Which share of As replaced by P brings the estimated Vickers hardness of AlGaIn2As4 (Pmm2) to 5.25 GPa, give or take 0.06 GPa? The answer comes from PBE calculations in VASP 6.6.1. Results are available for 0, 25, 50, 75 and 100 %, and nowhere in between.

The search opens with a run at 75 %, which gives 5.57 GPa. Too high so far. A single point cannot tell which way the value moves, so another run is made at 25 %, giving 5.00 GPa. A straight line through the last two runs reaches the target at about 47 %. The nearest available setting is 50 %, which gives 5.28 GPa. With the target of 5.25 GPa met within the tolerance, the search ends.